### Finding the share of Li replaced by Ga that gives BaNaLi4Si2 (Pmm2) a chosen lattice parameter b

Task: find the share of Li replaced by Ga at which BaNaLi4Si2 (Pmm2) has a lattice parameter b of 6.1298 Å, give or take 0.0500 Å. Each run uses PW91 in SIESTA. Only a fixed set of settings is allowed: 0, 6.25, 12.5 and 25 %.

A first calculation at 6.25 % gives 6.4016 Å. The result lies above the target, and one run gives no direction. So we also run at 25 %, which gives 6.0186 Å. The target is now bracketed by 6.25 % and 25 %. In between lies 12.5 %. There the value is 6.2835 Å. Settings 12.5 % and 25 % sit next to each other. Their results lie either side of 6.1298 Å. Neither falls within the tolerance. The best available is 25 %, at 6.0186 Å. Drawing a line between the two results gives about 19.8 %.

The table below lists every run described above, in the order in which they were made.

| share replaced (%) | b (Å) |
|---|---|
| 6.25 | 6.4016 |
| 25 | 6.0186 |
| 12.5 | 6.2835 |